**Searching among films that contain indium for a crystal with a chosen band gap**

Calculations at the PBE level in the unnamed plane-wave code are used here to find, one by one, which of 12 films that contain indium has a band gap of 0.551 eV, within 0.060 eV. Earlier calculations already provide mean nearest-neighbour distance for all candidates, summarised in this table.

| candidate | crystal structure | film | mean nearest-neighbour distance (Å) |
|---|---|---|---|
| MgIn3(100) | I4/mmm | 6.9 Å | 3.235 |
| AlGaIn2P4(11-20) | P3m1 | 8.1 Å | 2.418 |
| YScInN3(010) | – | 7 Å, Y at the surface | 2.295 |
| Al2InAs3(010) | Imm2 | 6.2 Å | 2.503 |
| InTlP2(11-20) | R3m | 10.7 Å | 2.580 |
| GaInSb2(11-20) | P3m1 | 6.8 Å | 2.727 |
| YScAlInN4(010) | Cm | 7.0 Å | 1.983 |
| AlInAs2(11-20) | R3m | 8.4 Å | 2.513 |
| InBi(11-20) | NiAs type | 4.3 Å | 3.142 |
| ScNbInC(10-10) | P6_3mc | 5.6 Å | 2.399 |
| In4CdAs4S(11-20) | R3m | 8.7 Å | 2.608 |
| ScAlIn2N4(11-20) | – | 7 Å, Al at the surface | 1.958 |

For films that contain indium, earlier results indicate that band gap mostly falls where mean nearest-neighbour distance is larger. The search uses this to pick candidates.

For the first candidate, YScInN3(010), the band gap comes out at 1.198 eV. Since the result is above the target, In4CdAs4S(11-20) is chosen next for its larger mean nearest-neighbour distance of 2.608 Å. Its result is 0.881 eV. Too high. Next is GaInSb2(11-20), whose mean nearest-neighbour distance of 2.727 Å is larger, with a result of 0.563 eV. The search is complete after three runs, since this crystal meets the target.